The question addressed is at which biaxial strain in the (001) plane the in-plane stress of BaZrAl2O6 (P2_1/c) comes to 3.026 GPa, within 0.400 GPa. It is answered with MACE-MPA-0 calculations in MACE 0.3.16. Only the settings -2.4, -1.2, +1.2 and +2.4 % are available for runs.

The first run, at +2.4 %, gives 3.721 GPa.

Because more stretching needs more tensile stress, and the value so far is too high, the search was moved to -1.2 %. A value of -1.979 GPa was found.

The target lies between the results at -1.2 % and +2.4 %, so +1.2 % is run next. It gives 1.890 GPa.

The search ends without a setting being found. The results for +1.2 % and +2.4 %, which are neighbours among the available settings, enclose 3.026 GPa, yet both lie outside the tolerance. +2.4 % comes closest, at 3.721 GPa. By linear interpolation, 3.026 GPa would be reached at about +1.9 %.